### Finding the thickness of a hydrogen-capped film with (10-10) faces that gives SiGe2Sn (P6_3mc) a wanted ionisation energy

Calculations with PBE in VASP are used to determine the thickness of a hydrogen-capped film with (10-10) faces at which the ionisation energy of SiGe2Sn (P6_3mc) comes to 4.32 eV, within a tolerance of 0.03 eV. It should be kept in mind that the geometries come from a prior relaxation with PBEsol. Runs can be made at 3.6, 7.1, 10.7 and 14.3 Å, but not at values in between or beyond these.

A first calculation at 7.1 Å returns 4.51 eV.

The result is too high, but a single run leaves the direction open. A second calculation at 14.3 Å gives 4.30 eV.

Since this is within the tolerance, no further runs are needed, and the search ends after two runs.